Setting the mean nearest-neighbour distance of ZrTaPb2O6 (P4/mmm) through adjustment of the biaxial strain in the (001) plane

Using SevenNet with SevenNet-l3i5, a series of runs is made to locate the biaxial strain in the (001) plane at which the mean nearest-neighbour distance of ZrTaPb2O6 (P4/mmm) matches 2.201 Å to within 0.001 Å. The set of permitted settings is limited to -2.25, -1.5, -0.75 and 0 %, and any run must use one of these.

At -2.25 %, the starting point, the result is 2.191 Å.

The value so far is too low. Since stretching a crystal usually moves its atoms apart, the next setting lies on the side this indicates, and -1.5 % gives 2.201 Å. That lies within tolerance of the target of 2.201 Å, and the search stops after two runs.